Which of 14 crystals that contain sulfur has a maximum zone-centre phonon frequency without LO shift of 561 cm⁻¹, within 10 cm⁻¹? We calculate the maximum zone-centre phonon frequency without LO shift for one candidate at a time with PBE in VASP 6.6.1. The following table gives the known mean nearest-neighbour distance of the candidates. All values are from earlier calculations.

| candidate | mean nearest-neighbour distance (Å) |
|---|---|
| MgPbS2 (R3m) | 2.57 |
| Zn2Hg2SeS3 (P3m1) | 2.45 |
| LiAlS2 (P3m1) | 2.24 |
| Cd4SeS3 (P3m1) | 2.58 |
| Mg3CdS4 (Pm-3m) | 2.66 |
| ZnAlInS4 (R3m) | 2.41 |
| KLaTeS (R3m) | 3.12 |
| Hf3PtS8 (R-3m) | 2.49 |
| Ge2Se3S (C2) | 2.33 |
| LaBiS3 (P3m1) | 2.84 |
| Cd4Hg2Se5S (P3m1) | 2.66 |
| Be2CdHgS4 (P3m1) | 2.22 |
| Ge2SeS (R-3m) | 2.76 |
| Zn2SeS (Pmn2_1) | 2.39 |

Earlier results for crystals that contain sulfur show that those with a larger mean nearest-neighbour distance mostly have a lower maximum zone-centre phonon frequency without LO shift. This guides the choice. Candidate 1 is ZnAlInS4, with a result of 442 cm⁻¹. The result is below the target. Next is Be2CdHgS4, whose mean nearest-neighbour distance is smaller, at 2.22 Å. It gives 622 cm⁻¹. By a straight line through the last two points, the target lies at a mean nearest-neighbour distance near 2.28 Å. We pick LiAlS2, with 2.24 Å. It gives 554 cm⁻¹. This crystal is the match. The search took three runs.